The question addressed here is at which biaxial strain in the (001) plane the band gap of Al3BN4 (P-43m) reaches 3.094 eV, within 0.020 eV, and calculations with VASP at the PBEsol level are used to answer it. Because runs can be performed only at 0, +1.2, +2.4 and +3.6 %, the discussion that follows is confined to these settings.

A calculation at 0 % provides the starting value of 3.236 eV.
A value that is too high at the very end of the range leaves only the settings on one side to be tried, and the search accordingly moved to +2.4 %, where the result was 2.957 eV.
A straight line through the last two runs reaches the target at about +1.2 %, and the nearest available setting, +1.2 %, gives 3.089 eV.
This value is within the tolerance of the target, so no further runs were needed, and the search was complete after three runs.

All of the runs mentioned in this section appear in the table below, listed in the order they were performed.

```
strain (%),band gap (eV)
0,3.236
2.4,2.957
1.2,3.089
```